### Which of the crystals of space group C2/m has the wanted formation energy

The question is which of these 12 crystals of space group C2/m has a formation energy of -1.126 eV/atom, within 0.090 eV/atom. The formation energy is calculated with SevenNet-l3i5 in SevenNet, one candidate at a time. Here is the mean nearest-neighbour distance of each candidate, taken from earlier calculations:

```
candidate     mean nearest-neighbour distance (Å)
NaTi2BiO6                                    1.96
Mg4ZrTiO8                                    2.01
LuZrAu4                                      2.94
Ge3Bi2Te3Se3                                 2.90
La3Se4Br                                     2.92
TaAsO                                        2.12
Hf3SiGe2N8                                   2.00
HfMoN2                                       2.20
CoNiAu2Sn4                                   2.64
La4B2O5                                      1.90
Mg2TiGeO6                                    1.96
Na6ZnAlSn                                    2.97
```

For crystals of space group C2/m, earlier results link a larger mean nearest-neighbour distance to a higher formation energy in most cases. This is used to pick the next candidate. First up is Mg2TiGeO6. Its formation energy comes out at -2.414 eV/atom. Too low. The next candidate is HfMoN2, whose mean nearest-neighbour distance is larger at 2.20 Å, and it gives -0.978 eV/atom. From the last two results, the linear estimate is a mean nearest-neighbour distance of about 2.18 Å. Among those left, TaAsO is nearest with 2.12 Å. It gives -1.164 eV/atom. The value is acceptably close to -1.126 eV/atom, which makes this crystal the answer.